**Finding the pressure at which Sn3As2 (Pn-3m) reaches a target volume per atom**

The aim of this numerical experiment is to find the pressure at which the volume per atom of Sn3As2 (Pn-3m) reaches 30.8 Å³, within 0.1 Å³, using PET-OMat-S calculations in UPET. The setup permits computations at 0, 0.5, 1 and 1.5 GPa, and no further settings are included in the series.

We begin at 0 GPa, where the calculation yields 31.6 Å³. As the current result is too high and pressure lowers the volume per atom, the search continues on the side this indicates, with 0.5 GPa. That run gives 31.1 Å³. A straight line through the last two runs reaches the target at about 0.80 GPa. The nearest available setting is 1 GPa, and there the calculation gives 30.8 Å³. With this value inside the tolerance, the search is complete after three runs.